We looked for the biaxial strain in the (001) plane at which the volume per atom of Fe8Co7Ni (P4/mmm) comes to 11.39 Å³, give or take 0.01 Å³. All runs were done with PBE in VASP 6.6.1. Runs exist for -3, -2, -1 and 0 % and for no other settings.

We start at 0 %, which gives 11.52 Å³. So far the result is too high. We know that stretching a crystal usually gives it more volume, so the search moves to -1 %. That run gives 11.44 Å³.

Going by a straight line through the last two runs, the target should be at about -1.6 %. Running at the nearest setting, -2 %, gives 11.39 Å³. That is within the tolerance, so the search stops here.